A crystal with the wanted density among crystals of space group I-4m2

Here is the search for a density of 15.814 g/cm³, within 0.200 g/cm³, among 12 crystals of space group I-4m2. Each candidate was calculated in turn with AM05 in SIESTA. Here are the known values of the mean atomic mass for all the candidates.

```
candidate,mean atomic mass (u)
Al4GaP5,33
ZrHfO4,56
Ag2PdPbO4,74
NbAlO4,31
SnBi2Te2S2,122
Mg4AsNCl2,32
TiSnO4,38
Ag2PdGeO4,57
Ag2PdSnO4,63
Ag2PdSiO4,52
Si2Ge,43
W4SN,130
```

To choose, I relied on what earlier results show for crystals of space group I-4m2: where the mean atomic mass is higher, the density is mostly higher too.

Starting with Si2Ge, I got a density of 3.358 g/cm³. The value was below the target. Going to a higher mean atomic mass meant W4SN, at 130 u, which gave 15.862 g/cm³. This one fits, and the search ended after two runs.